Calculations with PET-OMat-S+D3(BJ) in UPET 0.3.1 were made to find at which strain along [11-20] under uniaxial stress the density of WMo3S8 (P-6m2) would come to 5.704 g/cm³, with a tolerance of 0.005 g/cm³. Calculations could be performed at -1.5, -0.75, 0, +0.75 and +1.5 %, and at these settings alone.

The value obtained in the first run, at 0 %, was 5.752 g/cm³.
So far the result had been too high. It is known that stretching a crystal usually lowers its density. The search therefore moved to +1.5 %, and this gave 5.702 g/cm³.
This met the target: at +1.5 %, the value was 5.702 g/cm³, after two runs in all.